Problem: find the pressure for which the calculated lattice parameter c of TiSnS4 (P3m1) lies within 0.0200 Å of 11.0836 Å. Method: PBE+D3(BJ), in GPAW. Only the following settings are available for runs: 0, 0.5, 1, 1.5 and 2 GPa.

We begin at 0 GPa and obtain 11.4510 Å. Here pressure usually shortens the lattice parameters. With the value so far too high, that places the next run at 0.5 GPa, and the result there is 11.3375 Å.

The linear estimate from the last two runs is about 1.62 GPa. The nearest setting we can use is 1.5 GPa, and it yields 11.1612 Å. If the value changes linearly, the target lies at about 1.94 GPa. So we take 2 GPa, the nearest setting, and find 11.0891 Å. The value falls within the tolerance, so no further runs are needed. In all, the search took four runs.